# Selecting from crystals of four elements by effective hole mass

Calculations with r2SCAN in the unnamed code, one candidate at a time, look for an effective hole mass of 0.916 mₑ within 0.050 mₑ among 13 crystals of four elements. Below are the minimum direct gaps of all candidates, as calculated earlier.

```json
[
  {"candidate": "AlGaIn2S6", "structure": "R3", "minimum direct gap (eV)": 1.69},
  {"candidate": "Cs2GePbI6", "structure": "Fm-3m", "minimum direct gap (eV)": 1.15},
  {"candidate": "Al3Ga2AsP4", "structure": "R3m", "minimum direct gap (eV)": 2.06},
  {"candidate": "Ca2AlAgTe4", "structure": "I-42m", "minimum direct gap (eV)": 2.23},
  {"candidate": "ZnCdHgS3", "structure": "Imm2", "minimum direct gap (eV)": 1.05},
  {"candidate": "AlGaInAs3", "structure": "Imm2", "minimum direct gap (eV)": 0.97},
  {"candidate": "AlTlAsP", "structure": "Pmm2", "minimum direct gap (eV)": 0.47},
  {"candidate": "MgCd3Se2S2", "structure": "Cmm2", "minimum direct gap (eV)": 1.74},
  {"candidate": "La2YSc3O9", "structure": "P4/mmm", "minimum direct gap (eV)": 3.12},
  {"candidate": "Ba4CaZr5O15", "structure": "Cmmm", "minimum direct gap (eV)": 3.90},
  {"candidate": "La2ScAlO6", "structure": "P4/mmm", "minimum direct gap (eV)": 3.43},
  {"candidate": "BeAg2SnSe4", "structure": "I-4", "minimum direct gap (eV)": 0.87},
  {"candidate": "ZnAg2SiS4", "structure": "Pmn2_1", "minimum direct gap (eV)": 1.85}
]
```

Previous results for crystals of four elements mostly pair a larger minimum direct gap with a larger effective hole mass, and candidates are chosen accordingly.

Starting with Ba4CaZr5O15: effective hole mass 1.469 mₑ. The value is above the target, so the next candidate has a smaller minimum direct gap. This is La2YSc3O9 (3.12 eV), which gives 0.745 mₑ. The last two results, joined linearly, point to a minimum direct gap of about 3.30 eV. Of those left, La2ScAlO6 is closest (3.43 eV). Result 0.775 mₑ. After three runs, the search stops without a result. Its rule and the values found so far call for a minimum direct gap between 3.43 eV and 3.90 eV, and no candidate left to try lies in that range. The closest value, 0.775 mₑ, belongs to La2ScAlO6.